At what biaxial strain in its plane does the ionisation energy of ZrNCl (single layer) come to 6.31 eV within 0.01 eV? I determined this with revPBE calculations in GPAW 26.7.0. Before these calculations I relaxed the structures with PBEsol. The available runs cover -2.4, -1.2, 0, +1.2 and +2.4 % and nothing in between.

I start at 0 % and get 6.38 eV.

Since the result is too high and one point gives no direction, I add a run at +1.2 %. It gives 6.46 eV.

Drawing a straight line through the last two results puts the target at about -1.1 %. At -1.2 %, the nearest setting I can use, the result is 6.31 eV.

This result meets the target within the tolerance, and three runs were enough.